Matching a wanted effective hole mass within crystals that contain scandium

The goal is a crystal with an effective hole mass of 0.49 mₑ. A deviation of up to 0.07 mₑ is accepted. There are 11 crystals that contain scandium to choose from. We calculate them one by one with PBEsol in Quantum ESPRESSO.

Earlier calculations give the minimum direct gap of each candidate. The table lists these values.

| candidate | structure | minimum direct gap (eV) |
|---|---|---|
| ScInN2 | I-42d | 2.3 |
| YScAl2N4 | Pm | 2.7 |
| MgSc4ZnSe8 | F-43m | 0.4 |
| Li4ScNbN4 | P2/m | 1.0 |
| KScTi2O6 | Amm2 | 3.0 |
| LaScAl2O6 | P4/mmm | 2.5 |
| CsScTl2F6 | I4/m | 4.2 |
| ScInBN3 | P3m1 | 1.5 |
| YScAl2N4 | C2/m | 1.6 |
| Sc2BN3 | P3m1 | 2.3 |
| ScCuSi2O6 | C2/c | 2.9 |

Earlier results for crystals that contain scandium show that those with a larger minimum direct gap mostly have a larger effective hole mass. This guides the choice of candidate. We start with KScTi2O6. The calculated effective hole mass is 1.61 mₑ. This is too high. So a crystal with a smaller minimum direct gap is next: ScInBN3, with a minimum direct gap of 1.5 eV. It gives 0.64 mₑ. Too high. The next candidate should have a smaller minimum direct gap. Li4ScNbN4, at 1.0 eV, gives 0.48 mₑ. This is the crystal that was looked for. The search took three runs.